Selecting a crystal by band gap among crystals of space group P4/nmm

Which of 8 crystals of space group P4/nmm has a band gap of 1.585 eV, within 0.080 eV? The band gap is calculated with PBE+D3 in CP2K, one candidate at a time. PBE was used beforehand to relax the crystal structures. The mean atomic mass of each candidate is already known and is listed below.

```
candidate	mean atomic mass (u)
MgAgSb	84.64
MgSnO2	43.75
CsLiBr2	74.91
BaZnPF	63.17
BaZnSbF	85.87
BaZnNF	58.93
BaZnAsF	74.16
CuBiSeO	91.87
```

In earlier results for crystals of space group P4/nmm, crystals with a higher mean atomic mass mostly show a smaller band gap, and the candidates are chosen accordingly. For the first candidate, BaZnPF, the result is 0.434 eV. Since the result is too low, MgSnO2 is chosen for its lower mean atomic mass (43.75 u). It gives 1.911 eV. Since the result is too high, BaZnNF is chosen for its higher mean atomic mass (58.93 u). It gives 1.530 eV. That value lies within the tolerance, and the search among crystals ends here after three runs.